Which strain along [0001] under uniaxial stress gives ZnS (P6_3mc) a birefringence of -0.0004, within 0.0020? We address this with PBEsol calculations in VASP 6.6.1. Calculations are available only at -1, 0, +1 and +2 %.

The first run, at 0 %, gives 0.0124.

This value is too high. One run does not show the direction, so we try -1 %. It gives -0.0004.

The target is met at -1 %, with -0.0004. The search used two runs in total.